To find which of 9 crystals of three elements reaches an effective electron mass of 0.523 mₑ, to within 0.010 mₑ, the candidates go through BLYP calculations in SIESTA one at a time. These calculations start from structures that had already been relaxed with r2SCAN.

From earlier calculations, the band gap of each candidate is already known:

| candidate | band gap (eV) |
|---|---|
| SiCO4 (P-3m1) | 1.88 |
| BaSr2Cl6 (P-6) | 4.75 |
| SnPbO3 (cubic perovskite) | 1.12 |
| Mg2Zn3O5 (Imm2) | 1.90 |
| Al5InN6 (P4/mmm) | 2.23 |
| Ca2HfO4 (Pbam) | 3.93 |
| Ca2SnO4 (Pbam) | 2.93 |
| Ga3In2N5 (R3m) | 0.35 |
| PbZrO3 (cubic perovskite) | 2.42 |

Earlier results for crystals of three elements show that those with a larger band gap mostly have a larger effective electron mass. This guides the choice of the next candidate.

The search starts with Ga3In2N5, whose effective electron mass turns out to be 0.068 mₑ. The value falls short, which calls for a larger band gap. Next comes Ca2SnO4, with 2.93 eV, and it yields 0.383 mₑ. A straight line through the last two results puts the target at a band gap of about 4.08 eV. Of the crystals left, Ca2HfO4 comes nearest, at 3.93 eV, and gives 0.704 mₑ. Ca2SnO4 gave the closest result, 0.383 mₑ, but it does not settle the question. The runs so far and the rule guiding the search suggest that the crystal in question would have a band gap from 2.93 eV to 3.93 eV. No untried candidate falls within those bounds, so the search ends here without a hit.